## Screening crystals of two elements for a set c-axis phonon-limited resistivity at 300 K

Which of 10 crystals of two elements has a c-axis phonon-limited resistivity at 300 K of 30.9 μΩ cm, within 3.0 μΩ cm? We calculate the c-axis phonon-limited resistivity at 300 K of one candidate at a time with PBEsol in the unnamed code.

Each candidate's Drude plasma energy comes from earlier calculations and appears in the table below.

| candidate | Drude plasma energy (eV) |
|---|---|
| WP (WC type) | 6.0 |
| TiP (NiAs type) | 3.9 |
| CuRu3 (P4/mmm) | 7.1 |
| IrRu2 (CdI2 type) | 9.3 |
| CuAg3 (I4/mmm) | 8.9 |
| TiAl (WC type) | 4.7 |
| MgZr3 (I4/mmm) | 2.5 |
| CaPt5 (P6/mmm) | 5.0 |
| Cu2Ru (CdI2 type) | 6.9 |
| LaGa2 (I4_1/amd) | 3.8 |

Earlier results for crystals of two elements show that those with a higher Drude plasma energy mostly have a lower c-axis phonon-limited resistivity at 300 K. This trend guides the choice of candidates.

1. The first candidate is LaGa2, and its c-axis phonon-limited resistivity at 300 K comes out at 89.6 μΩ cm.
2. Since the value lies above the target, we choose CuRu3 for its higher Drude plasma energy, 7.1 eV. Its result is 30.6 μΩ cm.

The result meets the target of 30.9 μΩ cm, so this crystal is the answer.